For Si3Ge3N8 (R-3m), the lattice parameter a is to be brought to 5.81 Å, within 0.02 Å, by choice of share of Ge replaced by Zr. Each run is a calculation with PBEsol in Quantum ESPRESSO. Admissible settings: 0, 33.3, 66.7 and 100 %. No intermediate values can be computed.

First run: 33.3 %, result 5.74 Å.

The value lies below the target. With only one run, the direction is unknown, so 66.7 % is tried next. It yields 5.85 Å. The search ends without a match. The neighbouring settings 33.3 % and 66.7 % give results on either side of 5.81 Å, and both lie outside the tolerance. The nearer of the two is 66.7 % (5.85 Å). Linear interpolation places the target at about 55 %.